The aim here is to find the pressure at which Zr3HfO8 (Pmmm) has a lattice parameter b of 5.0815 Å, to within 0.0030 Å. The runs were done with optB88-vdW in SIESTA 5.4.2. Calculations are available only at the following settings: 0, 3, 6 and 9 GPa.

The search begins at 0 GPa, which gives 5.1174 Å.

The value so far is too high. Since pressure usually shortens the lattice parameters, the next setting to try is 3 GPa, which gives 5.0986 Å.

From the last two runs, a linear estimate places the target at about 5.7 GPa. At 6 GPa, the closest available setting, the result is 5.0796 Å.

This is within the tolerance of the target, so the search stops here after three runs.